The question addressed here is which strain along [001] under uniaxial stress brings the volume per atom of Ba2TaBiO6 (I4/m) to 15.230 Å³, to within 0.010 Å³, and it is answered by a series of LDA calculations with the unnamed code. The setup permits computations at -1.2, 0, +1.2 and +2.4 %, and no further settings are included in the series.

A first calculation at 0 % gives a value of 15.086 Å³.
As the current result is too low and stretching a crystal usually gives it more volume, the search continues on the side this indicates, with +1.2 %. That run gives 15.158 Å³.
Drawing a straight line through the two most recent results, we estimate that the target is reached near +2.4 %. We therefore run at +2.4 %, the closest available setting, and obtain 15.232 Å³.
With this value inside the tolerance, the search is complete after three runs.